The aim is to find the share of Ga replaced by Al that brings the density of Ga2In3P5 (I-4m2) to 3.95 g/cm³, within 0.03 g/cm³. Each run is a PBEsol calculation in CP2K 2026.2. For reference, the available settings are 0, 25, 50, 75 and 100 %, and no others.

We begin at 0 %, which gives 4.52 g/cm³. A value above the target at the outermost setting leaves settings on one side only. The next, 50 %, yields 4.20 g/cm³. The last two points define a straight line that meets the target at about 89 %. At 100 %, the closest available setting, the value is 3.89 g/cm³. Between 50 % and 100 % the value passes the target, so 75 % is tried next and gives 4.04 g/cm³. No setting meets the target of 3.95 g/cm³. The neighbouring settings 75 % and 100 % give results on either side of it, and both fall outside the tolerance. Of these, 100 % comes closest at 3.89 g/cm³. Interpolating linearly, the target would be reached at about 90 %.